We sought the strain along [010] under uniaxial stress at which the volume per atom of W2Mo (Fmmm) reaches 15.66 Å³, within 0.01 Å³, using PBEsol calculations in VASP 6.6.1. Runs can be carried out only at -0.75, 0, +0.75 and +1.5 %, with no intermediate settings.

A first calculation at 0 % gives a value of 15.61 Å³. It is known that stretching a crystal usually gives it more volume. As the value reached so far is too low, the search moves to the side this points to, where +0.75 % gives 15.66 Å³. With this result inside the tolerance, the search stops, having taken two runs in total.